Crystals that contain molybdenum and their transverse speeds of sound: finding a match

The question is which of 10 crystals that contain molybdenum has a transverse speed of sound of 2.70 km/s, within 0.06 km/s. We calculate the transverse speed of sound with PET-MAD-S 1.6 in UPET, one candidate at a time.

Here's the mean atomic mass of each candidate, known before we start.

```
candidate   structure  mean atomic mass (u)
WMoSi2Ge2        Amm2                    80
Nb2Mo3           C2/m                    95
NbW2Mo2          Fmmm                   130
CaMoGeO6         P312                    34
CdMoSiO6         P312                    37
Nb3Mo3C2N4      P-3m1                    54
W4MoN5             Cm                    90
AlMo3            Immm                    79
WMo2Si6          C222                    60
TiTaMo4          Cmmm                   102
```

For crystals that contain molybdenum, the mean atomic mass and the transverse speed of sound have mostly moved in opposite directions in earlier results: a higher mean atomic mass, a lower transverse speed of sound. That tells us where to look next.

First we calculate WMo2Si6. The result is 4.29 km/s.

The value is above the target, so we move to TiTaMo4, with its higher mean atomic mass of 102 u. It gives 2.92 km/s.

We're over the target, so the next candidate should have a higher mean atomic mass. NbW2Mo2 has 130 u, and it comes out at 2.66 km/s.

Since the result is within the tolerance of the target value, this is the crystal we wanted.